# Selecting among films that contain oxygen by ionisation energy

The aim is to identify one of 10 films that contain oxygen with an ionisation energy of 8.5 eV, accurate to 0.2 eV, and PBE+D4 calculations in CP2K are carried out candidate by candidate. All crystals were first relaxed at the PBEsol level, and these structures were then used throughout. The band gap of each candidate is known from earlier calculations and is listed in the following table.

```
candidate	crystal structure	film	band gap (eV)
KLaC2O6(010)	Cm	7.8 Å	4.34
Sr4Sb2O(100)	I4/mmm	4.9 Å	0.86
Li2HIO(001)	Pnma	9.7 Å	3.88
CsCNO(010)	Pnma	9.6 Å	4.44
Ga2O3(100)	C2/m	6.0 Å	2.26
SiO2(0001)	P3_221	7.3 Å	3.88
Ag2O(111)	Pn-3m	8.1 Å	0.54
CaSb2O6(11-20)	P-31m	7.9 Å	1.59
AlBiO3(11-20)	R3c	8.0 Å	2.13
Ca4P2O(100)	I4/mmm	11.1 Å	0.18
```

Earlier results for films that contain oxygen show that those with a larger band gap mostly have a higher ionisation energy, and this trend guided the choice of candidates. Beginning with CaSb2O6(11-20), one obtains an ionisation energy of 7.1 eV. The value lies below the target, which points to a candidate whose band gap is larger. For Ga2O3(100), with 2.26 eV, the result is 7.0 eV. The value for Ga2O3(100) departs from the target rather than approaching it, a reminder that the band gap is not the only factor involved. Because the last value is too low, SiO2(0001) is chosen next for its larger band gap of 3.88 eV, yielding 8.6 eV. This value matches the target of 8.5 eV within the tolerance, so this crystal is the one sought.